Using PET-OMAD-S+D3(BJ) in UPET 0.3.1, we work through 10 crystals that contain indium, one at a time, in search of an estimated Vickers hardness of 5.9 GPa within 0.1 GPa.

The following table shows the formation energy of each candidate, taken from earlier calculations.

```
candidate,formation energy (eV/atom)
Al3GaInAs5 (Pm),-0.2828
Ga4In4As3P5 (Amm2),-0.2193
Al3In2As5 (Imm2),-0.2607
Al5InP6 (P3m1),-0.4386
AlGa7In4As6P6 (P1),-0.2311
Al5Ga3In4As6P6 (P1),-0.2760
AlGaInSbAs2 (C2),-0.1480
Al2In4B2Sb3As5 (P1),0.0894
Al5InP6 (Cm),-0.4489
Al2GaIn3Sb6 (Cm),-0.0003
```

Earlier results for crystals that contain indium show that those with a higher formation energy mostly have a lower estimated Vickers hardness. This guides the choice of candidates.

The first candidate is Al2GaIn3Sb6, and its estimated Vickers hardness comes out as 3.6 GPa. The result is too low. A lower formation energy points to Al5InP6 (Cm), with −0.4489 eV/atom, and the calculation gives 5.9 GPa. The result matches the target within the tolerance, which identifies this crystal as the one sought.